So for Ta2C (CdI2 type), we're looking for the strain along [0001] under uniaxial stress where the phonon-limited resistivity at 300 K comes out at 15.5 μΩ cm, within 0.2 μΩ cm. The runs are r2SCAN, done in the unnamed code. The choices are 0, +1, +2 and +3 %. Those are the only settings we can run.

Start with +2 %. It comes out at 15.8 μΩ cm. That's too high. One run doesn't tell us which way to go. So we try +3 % next. It gives 16.3 μΩ cm. Draw a straight line through the last two runs. It hits the target at about +1.4 %. The nearest setting we can use is +1 %. There we get 14.9 μΩ cm. Between +1 % and +2 % there is nothing else to try. The target 15.5 μΩ cm lies between them, yet both results miss the tolerance. We report +2 %, with 15.8 μΩ cm, as the closest. A straight line between the two suggests +1.7 %.